Here we have 11 crystals that contain indium. We want one whose density is 10.754 g/cm³, give or take 0.200 g/cm³. The runs use vdW-DF-cx in SIESTA, one candidate at a time.

The mean atomic mass is already known for every candidate. The table lists it.

| candidate | structure | mean atomic mass (u) |
|---|---|---|
| In2PN | R3m | 69 |
| MgIn2O4 | spinel | 45 |
| InAuSe2 | R3m | 117 |
| Mn3InAuO8 | Cm | 47 |
| InBiSeO2 | I4mm | 87 |
| InSe | zinc blende | 97 |
| In2Au3SnBi3 | P3m1 | 174 |
| In2PN | P-6m2 | 69 |
| Ga2In2Sb3As | Cm | 101 |
| InSe | NiAs type | 97 |
| ScInH2F2 | R3m | 33 |

We choose the next candidate with a rule from earlier results. For crystals that contain indium, the density is mostly higher when the mean atomic mass is higher.

1. Our first choice is Ga2In2Sb3As. The calculated density is 5.433 g/cm³.
2. The value is below the target. Next comes In2Au3SnBi3, whose mean atomic mass is higher at 174 u. The result is 10.787 g/cm³.

The result is close enough to 10.754 g/cm³, and the search stops here.